For CoNi3 (R-3m), a volume per atom of 10.682 Å³ is wanted, within 0.004 Å³. The strain along [0001] under uniaxial stress that gives it is found from PET-OMat-S calculations in UPET. Only the settings -1.5, -1, -0.5 and 0 % are available for runs.

The search is started at −0.5 %. The result is 10.741 Å³. The present value is too high. The side to search is set by a known relation: stretching a crystal usually gives it more volume. Accordingly −1 % is used. It yields 10.711 Å³.

By a linear estimate, about −1.48 % is needed. This is rounded to −1.5 %. There, 10.682 Å³ is obtained. With this, the tolerance is met after three runs. No further runs are made.

The runs are collected in the table below. They are given in the order in which they were carried out.

| strain (%) | volume per atom (Å³) |
|---|---|
| −0.5 | 10.741 |
| −1 | 10.711 |
| −1.5 | 10.682 |